The density of Cd7SeS6 (R3m) as a function of biaxial strain in the (0001) plane

For Cd7SeS6 (R3m), we seek the biaxial strain in the (0001) plane at which the density equals 4.976 g/cm³ within 0.006 g/cm³, using Stillinger-Weber calculations in LAMMPS. For reference, the available settings are -1.5, -1, -0.5 and 0 %, and no others.

The first run, at -1 %, gives 5.051 g/cm³. So far the result is too high, and stretching a crystal usually lowers its density. The search therefore continues with 0 %, and the value becomes 4.976 g/cm³. The result meets the target within the tolerance, which ends the search after two runs.